Finding the pressure that gives NbAsP (Cm) a target density

We ask at which pressure the density of NbAsP (Cm) reaches 6.93 g/cm³, within 0.03 g/cm³. We answer this with PET-MAD-S 1.6 calculations in UPET. Calculations are available only at 0, 4, 8 and 12 GPa.

We begin with 0 GPa, which gives 6.39 g/cm³. The result to date is too low. The next step follows from the fact that pressure raises the density. Setting 8 GPa gives 6.79 g/cm³. The last two runs define a straight line. This line meets the target at about 10.8 GPa. We use 12 GPa, the nearest available setting, and obtain 6.95 g/cm³. This agrees with the target within the tolerance, and the search ends.